We search 15 crystals of four elements for one with a band gap of 4.164 eV within 0.100 eV, calculating band gap with PBEsol in VASP for one candidate at a time.

For each candidate, the formation energy is available from earlier calculations and is given in the table below.

| candidate | formation energy (eV/atom) |
|---|---|
| AlGaCu2S4 (I-42m) | -0.72 |
| MgZn4CdSe6 (C2) | -0.73 |
| HfFeCoNi (P4mm) | -0.16 |
| GaIn7Sb7P (Cm) | -0.08 |
| Sr2ZnTeO6 (C2/m) | -2.12 |
| Al3In2Sb2As3 (Cm) | -0.21 |
| Ta2Si3Ge3C2 (R3m) | 0.39 |
| GaSbAsN (R3m) | 0.15 |
| ErYInCd (F-43m) | -0.50 |
| ZrTiSi2O8 (Pm) | -2.99 |
| MgSnSbP (I2_12_12_1) | -0.16 |
| AlIn4As2P3 (R3m) | -0.24 |
| Ti2TaC2N (I4mm) | -1.19 |
| LaYH6O6 (P-6) | -2.03 |
| HfNb2MnP2 (Pmn2_1) | -0.83 |

For crystals of four elements, a smaller band gap is mostly found together with a higher formation energy, according to earlier results. Candidates are chosen accordingly.

Starting with Ti2TaC2N, the band gap is 0.000 eV.

The result is too low. Next is a crystal with a lower formation energy: Sr2ZnTeO6, with -2.12 eV/atom. It gives 1.677 eV.

The last value lies below the target. Moving to a lower formation energy, ZrTiSi2O8 (-2.99 eV/atom) is calculated, and 4.198 eV is obtained.

With this result, the crystal matching the target of 4.164 eV is found.